The question is which of 9 crystals of space group F-43m has a Fermi velocity of 2.2 ×10⁵ m/s, within 0.3 ×10⁵ m/s. The Fermi velocity is calculated with PBE in Quantum ESPRESSO, one candidate at a time. Earlier calculations provide the volume per atom of all candidates, as summarized below.

```
candidate	volume per atom (Å³)
AlCoMo2	14.098
MnCoNi2	11.547
TiTaCuRu	15.192
Li2InAg	17.737
CoNi2Mo	11.966
Cu2AuSn	16.623
LuYMgOs	21.421
Nb2AlCo	15.554
InCu2Ag	15.977
```

The choice is guided by earlier results for crystals of space group F-43m: in these, a larger volume per atom mostly comes with a higher Fermi velocity.

The search opens with LuYMgOs, at 4.4 ×10⁵ m/s. The value is too high, which points to a smaller volume per atom. The next candidate, Li2InAg at 17.737 Å³, gives 10.2 ×10⁵ m/s. With Li2InAg, the result moved the wrong way, a sign that the volume per atom does not determine everything. The search proceeds nonetheless. A value that is too high calls for a smaller volume per atom, so CoNi2Mo, whose volume per atom is 11.966 Å³, is calculated next, giving 1.8 ×10⁵ m/s. The value is too low, which points to a larger volume per atom. The next candidate, AlCoMo2 at 14.098 Å³, gives 2.1 ×10⁵ m/s. This crystal is the one sought, which ends the search after four runs.